Calculations with PBEsol in VASP were used to determine the pressure at which the minimum direct gap of BaZrCl2O2 (P4mm) reaches 2.013 eV, within 0.020 eV. No settings other than 0, 4, 8 and 16 GPa were considered in the calculations.

First, a run at 16 GPa is performed, giving 2.195 eV. A value that was too high was obtained in the first run, which used one of the two extreme settings. The remaining candidates all lay on one side, and 4 GPa was taken next. The result was 1.900 eV. The last two runs, joined by a straight line, place the target at about 8.6 GPa. At 8 GPa, the nearest setting available, 2.020 eV is obtained. This value lies within the tolerance, so the search was concluded after three runs.